Locating a given density among crystals of space group I4mm that contain silicon

The question addressed was which of 9 crystals of space group I4mm that contain silicon would have a density of 6.251 g/cm³ with a tolerance of 0.200 g/cm³. Calculations with PET-OMat-S in UPET were performed on one candidate at a time.

The following table gives the mean atomic mass of each candidate, which was known before the search began.

| candidate | mean atomic mass (u) |
|---|---|
| W3MoSi4Ge4 | 87.5 |
| TiCoNiSi6 | 37.1 |
| NbVWSi6 | 55.1 |
| LaNi2SiBi | 98.7 |
| CoW2Si3Ge3 | 81.0 |
| CoNiPtSi6 | 53.5 |
| InPdSi | 83.1 |
| TiCoRuSi6 | 41.8 |
| NiRuSi3 | 48.8 |

In earlier results for crystals of space group I4mm that contain silicon, crystals whose mean atomic mass was higher mostly also had a higher density. Candidates were chosen with this in mind.

For TiCoNiSi6, the first candidate, the calculated density was 4.326 g/cm³.

As the value fell short of the target, the next candidate was NbVWSi6, whose mean atomic mass was higher at 55.1 u. The result was 6.637 g/cm³.

By a linear estimate from the two latest results, the target corresponds to a mean atomic mass of about 52.1 u. The closest remaining candidate, CoNiPtSi6 at 53.5 u, yielded 6.317 g/cm³.

This crystal satisfied the requirement of 6.251 g/cm³, and the search closed after three runs.